The task is to find, among 9 crystals of space group C2 that contain phosphorus, a crystal with a Young's modulus of 54.6 GPa, to within 2.0 GPa, calculating one candidate at a time with SevenNet-0 in SevenNet 0.13.0. Here is the formation energy for each candidate, taken from earlier calculations:

```json
[
  {"candidate": "Mg2Ge2As3P", "formation energy (eV/atom)": -0.304},
  {"candidate": "AlGa2P3O12", "formation energy (eV/atom)": -2.339},
  {"candidate": "Nb4AsP3", "formation energy (eV/atom)": -0.867},
  {"candidate": "Ga2In4As5P", "formation energy (eV/atom)": -0.257},
  {"candidate": "Al3GaIn6P10", "formation energy (eV/atom)": -0.352},
  {"candidate": "Al6SbAs2P3", "formation energy (eV/atom)": -0.497},
  {"candidate": "AlGa3In6P10", "formation energy (eV/atom)": -0.304},
  {"candidate": "Mg2Ge2AsP3", "formation energy (eV/atom)": -0.322},
  {"candidate": "In6BiSbAs2P2", "formation energy (eV/atom)": -0.132}
]
```

Among earlier results for crystals of space group C2 that contain phosphorus, those with a higher formation energy mostly have a lower Young's modulus, so that is what guides the choice here.

First up is In6BiSbAs2P2, which gives 36.2 GPa.

Since that is too low, Al6SbAs2P3, with a lower formation energy of −0.497 eV/atom, is next. Result: 88.7 GPa.

The linear estimate from the last two results is a formation energy of about −0.260 eV/atom. Of those left, Ga2In4As5P is nearest, with −0.257 eV/atom, and it comes out at 53.8 GPa.

This is the one we wanted, and the search ends after three runs.